# Choosing the pressure for a target density in AlBP2 (P-4m2)

Our goal here: a density of 2.76 g/cm³ for AlBP2 (P-4m2), within 0.02 g/cm³, by choosing the right pressure. All runs are done with PBE+D3(BJ) in VASP. Runs can only be done at the following settings: 0, 5, 10, 15 and 20 GPa.

At 20 GPa, our first calculation gives 3.04 g/cm³. We know that pressure raises the density. With the current value too high, that points towards 15 GPa, and the run there gives 2.96 g/cm³.

The direction was right but the step was too small. Going on to 5 GPa, we get 2.77 g/cm³. This value is close enough to the target, and we stop after three runs.